Calculations with MACE-MPA-0+D3(BJ) in MACE 0.3.16 are used to find the share of In replaced by Ga for which AlIn5N6 (P31m) attains a mean nearest-neighbour distance of 1.9343 Å, to within 0.0050 Å. The settings considered here are restricted to 0, 40, 60, 80 and 100 %.

At 0 %, a value of 2.0507 Å is obtained. Since the result at the outermost setting already exceeded the target, only settings on one side were left. The calculation was then repeated with 60 %, which gave 1.9491 Å. The previous step fell short in the right direction. The next run is therefore made at 80 %, giving 1.9364 Å. With this value, the target of 1.9343 Å is met within the tolerance, so the search was ended after three runs.